We sought, among 16 crystals of space group Pm-3m, a crystal with a longitudinal speed of sound of 6.418 km/s, within 0.100 km/s. The longitudinal speed of sound was calculated for one candidate at a time with PBE in CP2K.

Earlier calculations provide the volume per atom for every candidate. These values are collected in the following table.

```json
[
  {"candidate": "Na3AuO", "volume per atom (Å³)": 19.73},
  {"candidate": "Ta3WC4", "volume per atom (Å³)": 10.90},
  {"candidate": "Ca3GeAs", "volume per atom (Å³)": 33.79},
  {"candidate": "Hf4C3N", "volume per atom (Å³)": 12.25},
  {"candidate": "Sc3CdC", "volume per atom (Å³)": 18.97},
  {"candidate": "Hf3TiN4", "volume per atom (Å³)": 11.13},
  {"candidate": "Ti4C3N", "volume per atom (Å³)": 10.03},
  {"candidate": "TiGa3N4", "volume per atom (Å³)": 10.04},
  {"candidate": "Sc3PbB", "volume per atom (Å³)": 20.54},
  {"candidate": "Ge4TeS3", "volume per atom (Å³)": 22.31},
  {"candidate": "Ca3GeP", "volume per atom (Å³)": 31.97},
  {"candidate": "Ca3GeN", "volume per atom (Å³)": 22.90},
  {"candidate": "Na4BrCl3", "volume per atom (Å³)": 24.67},
  {"candidate": "Sc3AlGe", "volume per atom (Å³)": 25.31},
  {"candidate": "Al3RhN", "volume per atom (Å³)": 12.35},
  {"candidate": "As", "volume per atom (Å³)": 20.32}
]
```

For crystals of space group Pm-3m, earlier calculations indicate that the longitudinal speed of sound is mostly lower where the volume per atom is larger. This relation informed the order in which candidates were examined.

For Hf4C3N, taken first, the result is 6.289 km/s.

Being below the target, this result points to a smaller volume per atom. Hf3TiN4, with 11.13 Å³, was therefore calculated next and gives 6.428 km/s.

This crystal meets the requirement, and no further candidates were examined.